For ZrTi3N4 (C2/m), I determine with PBE calculations in CP2K the share of Ti replaced by Hf at which the mean nearest-neighbour distance comes to 2.1122 Å within 0.0070 Å. Only the settings 0, 33.3, 66.7 and 100 % could be computed, so the answer has to be chosen from among them.

I begin at 66.7 %, where I find 2.2118 Å. This is too high, and a single run does not show which direction to take, so I run a second calculation at 33.3 %. It gives 2.1803 Å. The last step helped but did not go far enough. A run further on, at 0 %, yields 2.1152 Å. This matches the target of 2.1122 Å within the tolerance, so I stopped the search after three runs.